This section looks for a crystal among 8 crystals that contain gallium whose band gap is 1.029 eV, give or take 0.040 eV. Candidates are calculated one by one with revPBE+D3(BJ) in GPAW. From earlier calculations, we have the following values of formation energy for the candidates.

\begin{tabular}{lrr}
\hline
candidate & structure & formation energy (eV/atom) \\
\hline
Ga2SbN & P3m1 & 0.2018 \\
GaInSe2 & R3m & -0.4932 \\
Ga2SeS & P-6m2 & -0.6517 \\
Ga2AsN & P3m1 & -0.0364 \\
Ga2PN & P3m1 & -0.1604 \\
Ga2AsP & Pmn2\_1 & -0.3005 \\
Ga2TeSe & R3m & -0.4016 \\
Ga4SeS3 & P3m1 & -0.7045 \\
\hline
\end{tabular}

Among crystals that contain gallium, earlier results indicate that the formation energy and the band gap tend to move in opposite directions. This is used to guide the choice.

The search opens with Ga2AsN, and its band gap is 0.000 eV. That is too low, so we turn to a crystal with a lower formation energy: Ga2SeS, whose formation energy is -0.6517 eV/atom. It gives 1.032 eV. That settles it: this is the crystal the search set out to find.